# Finding the share of As replaced by P that gives AlAs (zinc blende) the wanted lattice parameter a

For AlAs (zinc blende), we look for the share of As replaced by P at which the lattice parameter a comes to 5.4704 Å, allowing 0.0100 Å either way. We use PBEsol+D3 in SIESTA for each calculation. We can only run the calculations at the following settings: 0, 25, 50, 75 and 100 %. Values in between are not available.

The first run, at 0 %, gives 5.6851 Å. Here is what we know so far: the first run used the end of the range, and its value is too high. The remaining settings all lie on one side of it. Trying 25 % next, we get 5.6299 Å. A linear estimate based on the last two runs points to about 97 %. At 100 %, the nearest available setting, the result is 5.4704 Å. This falls within the tolerance, so the search is finished.